Calculations with r2SCAN in the unnamed plane-wave code are used to find the pressure at which the electron mean free path at 300 K of ReB2 (P6_3/mmc) is 18.4 nm, within 0.1 nm. Runs can be performed at 0, 4, 8, 12 and 16 GPa and at no other settings.

Starting at 0 GPa, the calculation returns 17.7 nm. The search began at an extreme of the available settings. The value obtained there was too low, which leaves only settings on one side. Of these, 4 GPa is taken next and gives 18.4 nm. Since this is within the tolerance, the search terminates here, having required two runs.